The question was which of 11 crystals of four elements had a mean nearest-neighbour distance of 2.61 Å, within 0.02 Å. We calculated the mean nearest-neighbour distance one candidate at a time, with PBEsol in SIESTA.

We already had the mean atomic mass for each candidate, as the table below shows.

| candidate | structure | mean atomic mass (u) |
|---|---|---|
| MgHfSi2O7 | C2 | 34 |
| Sc2AlGa2N5 | C2/m | 33 |
| GaIn2As2P | P3m1 | 80 |
| Mg2Zn2SeS3 | Cm | 44 |
| Ca2TiGeP4 | I-4 | 41 |
| Co2NiRuSi8 | I4/mmm | 42 |
| GeSnCO | P3m1 | 55 |
| Sr2VMnO6 | P4/mmm | 38 |
| TiTaSiGe | Pmm2 | 82 |
| GaCu3Ag3Sb | R3m | 88 |
| ZnCuTeS | R3m | 72 |

Earlier work on crystals of four elements had shown that a higher mean atomic mass mostly meant a larger mean nearest-neighbour distance, so we chose accordingly.

The first candidate was Co2NiRuSi8, and its mean nearest-neighbour distance came out as 2.33 Å. With the result below the target, we chose GeSnCO, which had a higher mean atomic mass at 55 u, and got 2.13 Å. The result for GeSnCO moved away from the target, against the rule of thumb, so mean atomic mass was not all that mattered. We went on with the search. To bring the value up, the next pick had a higher mean atomic mass. It was GaCu3Ag3Sb, whose mean atomic mass was 88 u, and the result was 2.60 Å. So this was the crystal we had been looking for.